Here is how I searched 11 crystals of space group P6_3mc for an effective electron mass of 0.69 mₑ, within 0.02 mₑ. The runs used LDA in Quantum ESPRESSO, one candidate at a time. Below is what earlier calculations give for the minimum direct gap of each candidate.

```
candidate,minimum direct gap (eV)
K2SeO,0.80
MoTeSe,1.32
TiGeO4,4.51
ZrSiC2,0.61
TiGeC2,1.22
HfSiC2,1.00
K5AuAsP,0.62
H4NF,6.38
HfTiC2,0.52
ZrTiC2,0.51
HfGeO4,4.61
```

Earlier results for crystals of space group P6_3mc show that those with a larger minimum direct gap mostly have a larger effective electron mass. I used that to pick the next candidate. The first candidate was HfSiC2. Its effective electron mass came out at 0.30 mₑ. The value was too low, so the next candidate needed a larger minimum direct gap. MoTeSe has 1.32 eV. Its result was 0.48 mₑ. Too low. Next was HfGeO4, with a larger minimum direct gap of 4.61 eV. The result was 0.70 mₑ. That matches 0.69 mₑ within the tolerance. This is the one. It took three runs.